This search looked for the biaxial strain in the (001) plane that brought the minimum direct gap of SiGe5N8 (Pm) to 2.64 eV, with a tolerance of 0.01 eV, using PBEsol in the unnamed plane-wave code. The set of settings at which runs could be made was restricted to -3.6, -2.4, -1.2 and 0 %.

A first calculation was made at -1.2 %. The result was 2.56 eV. As the value fell short of the target and one run could not show the direction, a second run was made at 0 %. It returned 2.47 eV. The last two runs, joined by a straight line, pointed to about -2.3 %. At -2.4 %, the closest available setting, the result was 2.62 eV. The last step had gone the right way but not far enough, so the next run was made at -3.6 %, further on. It gave 2.64 eV. This met the tolerance, and no further runs were needed. In total, four runs were made.